Here are 9 crystals of space group P2_1/c. We want one whose volume per atom comes to 29.608 Å³, within 0.500 Å³. Candidates are calculated one after another with r2SCAN+D3(BJ)-ATM in the unnamed code. Before any calculation, the mean atomic mass of every candidate is at hand:

```
candidate	mean atomic mass (u)
C5Cl4	22.43
NbCl5	45.03
H3C8NOF2	11.14
C5F4	15.12
ZnH10C10N2Cl4	13.53
H3SeC4	16.25
C5Br4	42.19
H2SeC4N	17.88
SiGeO4	27.45
```

For crystals of space group P2_1/c, the mean atomic mass and the volume per atom tend to rise together. Earlier results show that a higher mean atomic mass mostly means a larger volume per atom. The search follows that hint. Starting with H2SeC4N, we get 12.435 Å³. This is below the target. A candidate with a higher mean atomic mass should help, and C5Br4 has one, at 42.19 u. Its result is 21.552 Å³. The result is too low. The next pick is NbCl5, with a higher mean atomic mass of 45.03 u. It returns 29.560 Å³. This crystal is the one the search was looking for.